This search covers 14 crystals of space group P4/mmm. The target is a bulk modulus of 169.6 GPa, within 8.0 GPa. revPBE calculations in SIESTA 5.4.2 are run for one candidate at a time. The candidates and their mean nearest-neighbour distances, known from earlier calculations, are shown in the table below.

| candidate | mean nearest-neighbour distance (Å) |
|---|---|
| Al2Rh | 2.567 |
| TiTaC2 | 2.211 |
| Ba2TiPbO6 | 2.222 |
| TiWC2 | 2.171 |
| CsHg4As3 | 2.927 |
| Al2Ru | 2.564 |
| ReWO6 | 1.893 |
| Al2NiCu | 2.533 |
| ZrTiC2 | 2.276 |
| ZrHfN2 | 2.297 |
| CrWO6 | 1.854 |
| TaNbC2 | 2.248 |
| ScInN2 | 2.319 |
| Al2Ir | 2.573 |

For crystals of space group P4/mmm, earlier results link the mean nearest-neighbour distance and the bulk modulus. Where the mean nearest-neighbour distance is larger, the bulk modulus is mostly lower. This guides the selection.

The calculation for ReWO6 comes first. It yields 239.0 GPa.

The value is above the target. The next candidate needs a larger mean nearest-neighbour distance. TiTaC2 has 2.211 Å and gives 285.7 GPa.

Contrary to expectation, TiTaC2 moved the result away from the target. The mean nearest-neighbour distance is only a rough guide. Being above the target, this calls for a larger mean nearest-neighbour distance. The next candidate is therefore Al2Rh, whose mean nearest-neighbour distance of 2.567 Å leads to 122.5 GPa.

From a linear estimate through the last two points, the target lies at a mean nearest-neighbour distance of about 2.464 Å. Al2NiCu, at 2.533 Å, comes closest and returns 135.1 GPa.

This is too low. A crystal with a smaller mean nearest-neighbour distance is next: ScInN2, with 2.319 Å. It gives 164.3 GPa.

This crystal fulfils the target of 169.6 GPa. The search is complete.